**Finding the thickness of a film with (110) faces that gives AlAs (zinc blende) a chosen minimum direct gap**

We want the minimum direct gap of AlAs (zinc blende) to come to 1.35 eV, give or take 0.04 eV, by changing the thickness of a film with (110) faces. Each run is a calculation with PBEsol in VASP. Only the following settings are available for runs: 6, 10, 14.1 and 18.1 Å.

A first calculation at 10 Å yields 1.23 eV. The value is below the target. With only one run we do not yet know the direction, so we try 18.1 Å and obtain 1.45 eV. The target lies between the results at 10 Å and 18.1 Å, so we try 14.1 Å, which lies between them. It gives 1.32 eV. Since this is within the tolerance, the search is finished after three runs.